At what strain along [100] under uniaxial stress does the uniaxial stress of Ba2ZrTiO6 (Amm2) reach -2.458 GPa, to within 0.200 GPa? We answer this with calculations using PET-MAD-S 1.6 in UPET. We can carry out runs at -1, -0.5, +0.5 and +1 % and at no other settings.

We begin at -0.5 % and obtain -1.236 GPa. So far the value is too high. Physics gives a clear hint here: more stretching needs more tensile stress. Following that hint, we move to -1 % and obtain -2.452 GPa. This result lies within the tolerance, which completes the search.